The aim is to find, among 9 niobium-doped crystals that contain nitrogen, one with a change in volume per atom of -0.355 % within 0.050 %. Candidates are calculated one by one using SevenNet-0 in SevenNet. For reference, the table below lists the distance to the site's neighbours of every candidate, taken from earlier calculations.

| candidate | crystal structure | defect | mean distance to neighbours (Å) |
|---|---|---|---|
| HfN | zinc blende | Nb-doped, cell of 32 atoms | 2.248 |
| Zr2Hf2N3 | R3m | Nb-doped, cell of 28 atoms | 2.259 |
| Zr2Hf3N5 | R-3m | Nb-doped, cell of 30 atoms | 2.337 |
| Zr2CN | R-3m | Nb-doped, cell of 28 atoms | 2.312 |
| VWN2 | Imm2 | Nb-doped, cell of 32 atoms | 2.210 |
| MoN | P6_3/mmc | Nb-doped, cell of 32 atoms | 2.211 |
| WN | P6_3/mmc | Nb-doped, cell of 32 atoms | 2.248 |
| Hf2Ti2C3N | R-3m | Nb-doped, cell of 32 atoms | 2.235 |
| TaWMoN3 | R3 | Nb-doped, cell of 24 atoms | 2.250 |

Among niobium-doped crystals that contain nitrogen, a larger distance to the site's neighbours has mostly gone with a smaller change in volume per atom in earlier results. The search uses this to decide which candidate to try.

1. The search starts with Nb-doped Zr2CN. Its change in volume per atom comes out at -0.882 %.
2. As the value falls short of the target, a crystal with a smaller distance to the site's neighbours is chosen next. This is Nb-doped Zr2Hf2N3, at 2.259 Å, and the result is -0.354 %.

This crystal meets the target of -0.355 %, which concludes the search after two runs.